## Searching crystals that contain carbon for a target minimum direct gap

Which of 11 crystals that contain carbon has a minimum direct gap of 4.23 eV, within 0.10 eV? We compute the minimum direct gap one candidate at a time with PBEsol in the unnamed plane-wave code.

From earlier calculations, the candidates have the following formation energies:

\begin{tabular}{lrr}
\hline
candidate & structure & formation energy (eV/atom) \\
\hline
ZrSi5C6 & P3m1 & -0.1382 \\
CaSbCN & R3m & -0.0392 \\
SnCS4 & C2/m & 0.1014 \\
Si4SnC5 & I-4 & -0.0369 \\
ZnCd2C3N6 & C2/m & 0.0394 \\
Li4TiCO6 & C2 & -2.2258 \\
CuAg2C3S3N3 & Cm & 0.2413 \\
SnC3O8 & C2 & -1.1015 \\
SnC2O6 & C2 & -1.1420 \\
CaC2 & I4/mmm & 0.0594 \\
Lu2C2O7 & C2/m & -2.2037 \\
\hline
\end{tabular}

Following earlier results for crystals that contain carbon, in which a higher formation energy mostly came with a smaller minimum direct gap, the choice is made accordingly.

Starting with ZnCd2C3N6, the minimum direct gap comes out as 2.40 eV. Below the target, hence SnC2O6 next, whose formation energy of −1.1420 eV/atom is lower. Result: 3.28 eV. Since the value is too low, we pick Lu2C2O7 with its lower formation energy (−2.2037 eV/atom) and obtain 4.18 eV. After three runs, Lu2C2O7 gives 4.18 eV and meets the target of 4.23 eV.